The task is to pick, from 8 crystals with the rock-salt structure that contain oxygen, a crystal whose longitudinal speed of sound is 3.7 km/s, give or take 0.1 km/s. Each candidate is calculated in turn with MACE-MPA-0, using MACE 0.3.16. Before we start, it helps to look at the known mean atomic mass of each candidate, listed below.

```
candidate  mean atomic mass (u)
TiO                       31.93
CaO                       28.04
PbO                      111.60
ZnO                       40.69
BaO                       76.66
CeO                       78.06
SrO                       51.81
MgO                       20.15
```

When we choose among the candidates, a pattern from earlier results helps. In crystals with the rock-salt structure that contain oxygen, those with a higher mean atomic mass mostly have a lower longitudinal speed of sound.

To begin, we calculate SrO and obtain a longitudinal speed of sound of 5.7 km/s.

To bring the value down, a crystal with a higher mean atomic mass is needed. BaO, with a mean atomic mass of 76.66 u, gives 4.3 km/s.

The last two results define a straight line, and that line meets the target at a mean atomic mass of about 87.31 u. Of the remaining candidates, CeO, with 78.06 u, is the best match. It gives 5.7 km/s.

Against our expectation, CeO lands further from the target. This reminds us that the mean atomic mass is not the whole story. We carry on with the search. Since the value exceeds the target, the next candidate should have a higher mean atomic mass. The calculation for PbO, whose mean atomic mass is 111.60 u, gives 3.7 km/s.

This matches the target of 3.7 km/s, so this crystal is the one we were looking for. The search took four runs.